Which strain along [1-100] under uniaxial stress gives TaW3Se4S4 (P3m1) the right density

So, for TaW3Se4S4 (P3m1): which strain along [1-100] under uniaxial stress brings its density to 8.652 g/cm³, to within 0.004 g/cm³? We'll work it out with PBE+D3(BJ), using the unnamed plane-wave code. Keep in mind that the choices are -1.5, -1, -0.5 and 0 %. We can't do a run at any other setting.

Our first run is at 0 %, and it comes out at 8.597 g/cm³.

So far the result is too low. The physics helps here: stretching a crystal usually lowers its density. Following that, we pick −1 %, which comes out at 8.653 g/cm³.

That's within the tolerance of the target, so we can stop here.